### Finding a crystal with a given band gap among crystals of space group I-42m

Which of 10 crystals of space group I-42m has a band gap of 0.75 eV, within 0.05 eV? We calculate the band gap for one candidate at a time, with HSEsol in VASP. The geometries are those relaxed with r2SCAN, not with the method used for the values.

The table gives the known mean atomic mass of each candidate.

```
candidate   mean atomic mass (u)
MgAg2SnTe4                   109
KGe2BiO6                      49
ZnCu2GeSe4                    73
MgAg2SnS4                     61
Au3PTe4                      142
CoCu2SiS4                     43
Ag3AsS4                       66
CdCu2SiTe4                    97
MgAg2SnSe4                    84
Ag2HgSiTe4                   119
```

The choice follows a trend from earlier results for crystals of space group I-42m: a higher mean atomic mass mostly comes with a smaller band gap.

The first candidate is KGe2BiO6. Its band gap comes out as 2.59 eV.

This is too high. So we pick a crystal with a higher mean atomic mass: Ag2HgSiTe4, with 119 u. It gives 0.52 eV.

We draw a straight line through the last two points. It predicts the target near a mean atomic mass of 111 u. The closest remaining candidate is MgAg2SnTe4 (109 u). Its result is 0.73 eV.

This crystal meets the target. No further calculation is needed.